To find the pressure giving Al4Sb2AsP (Pm) a lattice parameter c of 8.2135 Å (tolerance 0.0090 Å), a series of PBE calculations was carried out in ABINIT 10.8.3. The settings open to calculation are limited to 0, 1.5, 3 and 4.5 GPa.

The first run, at 0 GPa, gives 8.3934 Å. At this stage the result is too high. It is known that pressure usually shortens the lattice parameters, so the search moved to 1.5 GPa, which gave 8.3294 Å. A linear estimate from the last two runs puts the target at roughly 4.2 GPa. The closest setting available is 4.5 GPa, and it gives 8.2194 Å. As this is within the tolerance around the target, the search ends.